For Cu2SeS (P3m1), the density depends on the pressure. Runs with PBE in Quantum ESPRESSO are used to find where it equals 5.64 g/cm³, within 0.05 g/cm³. The settings open to calculation are 0, 5, 10, 15 and 20 GPa.

At 0 GPa, the calculation yields 5.30 g/cm³.

The current value is too low. Since pressure raises the density, the setting should move accordingly. The next run uses 10 GPa. Its value is 5.90 g/cm³.

The last two runs define a straight line. It meets the target at roughly 5.7 GPa, so the next run is at 5 GPa. The value is 5.63 g/cm³.

The tolerance is satisfied. The search therefore ends.